The aim was to find the share of O replaced by S at which the volume per atom of Sr2ZrHfO6 (I4/m) reached 16.5 Å³, within 0.5 Å³. This was determined by calculations with LDA in Quantum ESPRESSO. Only the settings 0, 33.3, 66.7, 83.3 and 100 % were accessible to the calculations.

At 100 %, the initial calculation yielded 22.3 Å³. Because the opening run sat at an extreme of the range and its result exceeded the target, the search continued from the one side left open. Setting 83.3 % was tried next and yielded 20.7 Å³. Drawing a straight line through the two most recent results gave an estimate of about 39 %. At 33.3 %, the nearest setting available, the value was 16.3 Å³. This met the target of 16.5 Å³ within the tolerance, and no further runs were made.